Screening crystals of three elements for a chosen Fermi velocity

A Fermi velocity of 5.49 ×10⁵ m/s, within 0.30 ×10⁵ m/s, is sought among 14 crystals of three elements, calculating the candidates one by one with v2-sregTM in VASP. The crystal structures had been relaxed beforehand with r2SCAN. Each candidate's mean atomic mass, known beforehand, is given below.

```
candidate          mean atomic mass (u)
TiAlPt2 (P4/mmm)                 116.25
TiAlCu2 (P4/mmm)                  50.49
AuPd2Sn (Heusler)                132.13
AgPtBi2 (P-3m1)                  180.23
Ti2CuMo (Heusler)                 63.81
TiAlCo2 (P4/mmm)                  48.18
Ti2NiMo (Heusler)                 62.59
AgPd2Sn (Heusler)                109.86
TiAlAg2 (P4/mmm)                  72.65
NiPd2Sn (Heusler)                 97.56
LiPd2Sn (Heusler)                 84.62
Ti2AlMo (Heusler)                 54.67
Ti2RuMo (Heusler)                 73.19
In2AsN (R3m)                      79.64
```

Since earlier results for crystals of three elements mostly pair a higher mean atomic mass with a higher Fermi velocity, the search is steered accordingly.

First, Ti2AlMo is calculated, giving 3.18 ×10⁵ m/s.

Since the result is too low, LiPd2Sn is taken next, with its higher mean atomic mass of 84.62 u. It gives 8.70 ×10⁵ m/s.

A straight line through the last two results puts the target at a mean atomic mass of about 67.20 u. Of the crystals left, Ti2CuMo comes nearest, at 63.81 u, and gives 3.62 ×10⁵ m/s.

A straight line through the two latest results suggests a mean atomic mass near 71.47 u. The remaining crystal closest to it is TiAlAg2 (72.65 u), with a result of 5.54 ×10⁵ m/s.

This crystal is therefore the one sought, found after four runs.